We ask which of 11 films that contain bismuth has an ionisation energy of 4.67 eV, within 0.10 eV. The ionisation energy is calculated with PBE in Quantum ESPRESSO, one candidate at a time. For each candidate, the table below lists the band gap obtained in earlier calculations.

| candidate | crystal structure | film | band gap (eV) |
|---|---|---|---|
| Na2Bi2TeS3(010) | Cm | 8.3 Å | 1.6 |
| AlInBiSb(11-20) | R3m | 4.6 Å | 1.0 |
| ZnBi(001) | Pbca | 8.5 Å | 0.3 |
| TlBiSeS(100) | C2/m | 15.1 Å | 0.8 |
| TaSi2BiO8(100) | I-4m2 | 10.3 Å | 2.4 |
| Sr2AgAuBi2(11-20) | P-6m2 | 9.8 Å | 0.3 |
| NbBiO4(010) | P2/c | 17.2 Å | 2.4 |
| Bi4Te3(11-20) | R-3m | 8.9 Å | 0.2 |
| Na2BiSbO4(100) | C2 | 14.7 Å | 1.5 |
| AlInBi2(11-20) | R-3m | 4.3 Å | 0.2 |
| CuBiTeSe(010) | Pmc2_1 | 4.4 Å | 0.8 |

Within films that contain bismuth, earlier results link a larger band gap to a higher ionisation energy in most cases, which offers a guide for the search.

1. The search starts with Na2Bi2TeS3(010), whose ionisation energy is found to be 4.83 eV.
2. This is too high, so a crystal with a smaller band gap is chosen next: Na2BiSbO4(100), with a band gap of 1.5 eV. It gives 5.52 eV.
3. Contrary to the expected tendency, Na2BiSbO4(100) lies further from the target. The band gap alone does not decide the outcome, and we continue. Since the value is too high, we move to a crystal with a smaller band gap, namely TlBiSeS(100) at 0.8 eV. Its result is 4.28 eV.
4. A linear estimate from the last two results suggests a band gap near 1.0 eV. The closest remaining candidate is AlInBiSb(11-20), with 1.0 eV, which yields 4.74 eV.

That crystal meets the target within the tolerance, so the search concludes here, having taken four runs.